The aim of this search is to find the strain along [100] under uniaxial stress at which the volume per atom of RuPbO3 (I4/mcm) reaches 11.980 Å³, within 0.007 Å³. Each setting is checked by a calculation with PBEsol in VASP 6.6.1. Calculations are limited to a fixed set of settings, namely -3.6, -2.4, -1.2 and 0 %.

The initial run is made at 0 % and returns 12.067 Å³. The value obtained so far is too high. Because stretching a crystal usually gives it more volume, the search moves to -1.2 %, which gives 12.025 Å³. The linear estimate from the last two runs is about -2.5 %. Taking the nearest available setting, -2.4 %, the calculation gives 11.981 Å³. This meets the target within the allowed tolerance, and the search ends with three runs in total.